Among 14 crystals of space group P3m1, we look for a mean nearest-neighbour distance of 2.05 Å, within 0.02 Å. Calculations with MACE-MPA-0+D3(BJ) in MACE 0.3.16 handle one candidate at a time. We already know the mean atomic mass of all candidates. Here it is:

| candidate | mean atomic mass (u) |
|---|---|
| AlIn3N4 | 53.43 |
| GaIn3Se3S | 85.39 |
| SiGe7 | 67.06 |
| Zn3Hg3SeS5 | 86.43 |
| Mg2ZnTe2S | 66.88 |
| GaIn3Te2Se2 | 103.42 |
| AlIn3P4 | 61.92 |
| Ga6As5P | 68.66 |
| AlBP2 | 24.93 |
| In6SbAs5 | 98.77 |
| AlIn3As4 | 83.89 |
| ZrHf3Se5S3 | 93.14 |
| GaInTeSe | 97.78 |
| WMoTeS3 | 83.93 |

For crystals of space group P3m1, the mean atomic mass and the mean nearest-neighbour distance tend to rise together. Earlier results show that a higher mean atomic mass mostly means a larger mean nearest-neighbour distance. The search follows that hint. We start with In6SbAs5. The calculation gives 2.66 Å. That is too high, so the next candidate should have a lower mean atomic mass. The choice is AlIn3N4, whose mean atomic mass is 53.43 u. It gives 2.06 Å. This crystal is the one the search was looking for.